The elastic constant C12 across crystals of space group R3m and how to locate a target value

We have 10 crystals of space group R3m and want one with an elastic constant C12 of 38.5 GPa, give or take 2.0 GPa. The elastic constant C12 is calculated with PET-OMat-S, using UPET, for one crystal at a time.

From earlier calculations we already know the mean nearest-neighbour distance of every candidate. These values are collected in the following table.

| candidate | mean nearest-neighbour distance (Å) |
|---|---|
| Li2Cd2AsN | 2.3694 |
| Zn5Hg2Te6S | 2.6516 |
| Sc2Ni2SnSe | 2.5646 |
| MgBe3SeS3 | 2.1793 |
| K4MgAsP | 2.9662 |
| NaCrSeS | 2.5771 |
| MgZn4Se4S | 2.4573 |
| Si5Ge3Sn3C5 | 2.0917 |
| CrInFeO4 | 2.0436 |
| SiSnC2 | 1.9635 |

Earlier results for crystals of space group R3m show that those with a larger mean nearest-neighbour distance mostly have a lower elastic constant C12. We use this to guide the choice. We begin with SiSnC2, which gives 75.8 GPa. Since we are above the target, we move to a larger mean nearest-neighbour distance. The candidate is MgBe3SeS3 (2.1793 Å), and it gives 38.9 GPa. This result agrees with 38.5 GPa within the tolerance, and the search ends with this crystal after two runs.